The task is to find the strain along [1-100] under uniaxial stress at which BN (wurtzite) has a density of 3.54 g/cm³, within 0.01 g/cm³. I use PET-OMAD-S calculations in UPET 0.3.1 for it. Keep in mind that the setup allows -2.4, -1.2, 0, +1.2 and +2.4 % and nothing else.

The first result, at 0 %, is 3.51 g/cm³. The value so far is too low. Since stretching a crystal usually lowers its density, I move to -2.4 %, which gives 3.57 g/cm³. Drawing a straight line through the last two results, I expect the target near -1.2 %. I run the nearest available setting, -1.2 %, and get 3.54 g/cm³. It falls within the tolerance, which ends the search after three runs.